One candidate at a time, the formation energy of 8 crystals of space group P312 is calculated with MACE-MPA-0+D3(BJ) in MACE until one comes to -2.6958 eV/atom, within 0.0500 eV/atom.

Candidates and their mean nearest-neighbour distance, from prior calculations:

```
candidate  mean nearest-neighbour distance (Å)
GeSnO4                                    1.80
SiGeO4                                    1.65
TiGeO4                                    1.76
SiPbCl6                                   2.32
BiSbI6                                    3.04
ScInCu2O4                                 1.92
Si3GeO8                                   1.63
CaSbAsO6                                  1.94
```

The choice follows a trend seen in earlier results for crystals of space group P312: where the mean nearest-neighbour distance is larger, the formation energy is mostly higher. The first candidate is SiGeO4, with a calculated formation energy of -2.3653 eV/atom. The value is above the target, so Si3GeO8 comes next. Its mean nearest-neighbour distance, 1.63 Å, is smaller, and its result is -2.6708 eV/atom. The target value -2.6958 eV/atom is met by this crystal, and the search stops.